Calculations with PBE in Quantum ESPRESSO 7.5 are used to locate the share of Mg replaced by Li at which the mean nearest-neighbour distance of MgAg (CsCl type) equals 2.7511 Å to within 0.0070 Å. Runs are available only at 0, 33.3, 66.7 and 100 %.

The search starts at 0 %, where the value is 2.8843 Å.

A run at one limit of the range gave a value that is too high. The search can only move inward from there. Next comes 33.3 %, with a result of 2.8220 Å.

A straight line through the last two runs reaches the target at about 71 %. The nearest available setting, 66.7 %, gives 2.7665 Å.

The last step went the right way but not far enough, so the next run is at 100 %. It gives 2.7466 Å.

The result matches the target of 2.7511 Å within the tolerance, so the search stops after four runs.